Finding the share of O replaced by Se that gives GeO2 (P3_121) a target formation energy

At what share of O replaced by Se does the formation energy of GeO2 (P3_121) come to -1.72 eV/atom, within 0.08 eV/atom? To find out, we ran r2SCAN calculations in the unnamed plane-wave code at several settings. Only the settings 0, 66.7, 83.3 and 100 % are available for runs, so the search is limited to these.

The first run, at 100 %, gives -0.22 eV/atom. The first run used the setting at the very end of the range, and its result came out too high. That leaves only the settings on one side of it, so the next run used 66.7 %, which gave -0.65 eV/atom. That moved in the right direction without reaching the target, so we continue to 0 % and get -1.76 eV/atom. That is close enough to the target of -1.72 eV/atom, and no further runs are needed. An interpolation between the runs places the exact value of -1.72 eV/atom at about 2.4 %.